We search 11 films that contain tantalum for a surface energy of 0.958 J/m², within 0.100 J/m², with one PBE calculation in SIESTA 5.4.2 per candidate.

Previously calculated mean nearest-neighbour distances of the candidates are given in the table below.

\begin{tabular}{lrrr}
\hline
candidate & crystal structure & film & mean nearest-neighbour distance (Å) \\
\hline
TaAlO4(001) & C2/m & 12.4 Å & 1.88 \\
TaNbAsP(010) & Imm2 & 3.4 Å & 2.47 \\
TaVN2(100) & Imm2 & 8.5 Å & 2.08 \\
TaN(11-20) & WC type & 5.8 Å & 2.12 \\
TiTaNbC3(010) & Imm2 & 8.8 Å & 2.14 \\
TaWMo(100) & Fmm2 & 7.9 Å & 2.63 \\
TaAl(010) & Cmmm & 6.3 Å & 2.80 \\
Ta2ZnO6(001) & C2 & 17.5 Å & 1.88 \\
Ba2LaTaO6(010) & C2/m & 6.1 Å & 2.15 \\
Ta2NbGe6(001) & C222 & 20.4 Å & 2.65 \\
Ta2O5(010) & Cmmm & 13.0 Å & 1.94 \\
\hline
\end{tabular}

Earlier results for films that contain tantalum show that those with a larger mean nearest-neighbour distance mostly have a higher surface energy, which guides the choice.

TaNbAsP(010) comes first and gives 1.822 J/m². Too high. The next candidate has a smaller mean nearest-neighbour distance: Ba2LaTaO6(010), at 2.15 Å, gives 0.991 J/m². It is thus the crystal sought, identified after two runs.